**Picking a crystal with a set maximum zone-centre phonon frequency without LO shift from crystals that contain strontium**

The question is which of 13 crystals that contain strontium has a maximum zone-centre phonon frequency without LO shift of 505.5 cm⁻¹, within 60.0 cm⁻¹. The maximum zone-centre phonon frequency without LO shift is calculated with PBEsol in Quantum ESPRESSO, one candidate at a time.

Here is the mean nearest-neighbour distance for each candidate, taken from earlier calculations:

| candidate | mean nearest-neighbour distance (Å) |
|---|---|
| Sr2ScNbO6 (Pmm2) | 2.09 |
| SrO (rock salt) | 2.56 |
| SrCa3O4 (R-3m) | 2.42 |
| BaSrSn (half-Heusler) | 3.52 |
| Sr2PdO3 (Immm) | 2.16 |
| BaSrSi (half-Heusler) | 3.34 |
| SrC2 (C2/c) | 1.75 |
| Sr2BBrN2 (R-3m) | 2.05 |
| BaSrHf2O6 (I-42m) | 2.20 |
| Sr3SbCl3 (Pm-3m) | 3.10 |
| SrCa2Se3 (P-3m1) | 2.97 |
| SrCd2Ge2 (I4/mmm) | 2.80 |
| CsSrCl3 (Cmcm) | 2.97 |

For crystals that contain strontium, earlier results suggest that a larger mean nearest-neighbour distance usually comes with a lower maximum zone-centre phonon frequency without LO shift, so the choice follows that trend.

I began with SrCd2Ge2 and got a maximum zone-centre phonon frequency without LO shift of 212.7 cm⁻¹. That is too low, so a crystal with a smaller mean nearest-neighbour distance comes next: SrO, whose mean nearest-neighbour distance is 2.56 Å. It gives 204.5 cm⁻¹. That moved away from the target for SrO, so the rule based on mean nearest-neighbour distance clearly has limits. To bring the value up, BaSrHf2O6 is next, as its mean nearest-neighbour distance is smaller (2.20 Å). The result is 808.4 cm⁻¹. The last two results, joined by a straight line, reach the target at a mean nearest-neighbour distance of about 2.38 Å. So next is SrCa3O4, with 2.42 Å, giving 514.3 cm⁻¹. Close enough: this is the crystal that was wanted.